Question: which of 9 crystals that contain tellurium has an effective electron mass of 0.55 mₑ, within 0.02 mₑ? The effective electron mass is calculated for one candidate at a time, with LDA in GPAW 26.7.0. All calculations start from structures relaxed with PBE. Each candidate already has a calculated band gap. These are:

```
candidate	structure	band gap (eV)
HfTeO5	Pnma	1.43
Mg6TeSe4S	P3m1	1.29
CdTe	wurtzite	0.36
GaInHgTe4	I-4	0.46
Cu3TeS3Cl	R3m	0.51
Li2GeTeO6	R3	1.67
ZnPbTeSe	P3m1	0.56
Ga4Te5S	P1	0.41
ZnGa2Te4	I-4	0.86
```

Choice of candidate uses a trend from earlier results: among crystals that contain tellurium, those with a larger band gap mostly have a larger effective electron mass. The first calculation, for CdTe, gives 0.04 mₑ. The result lies below the target. The next candidate therefore has a larger band gap: Li2GeTeO6, at 1.67 eV, which gives 0.56 mₑ. That matches. Search done after two runs.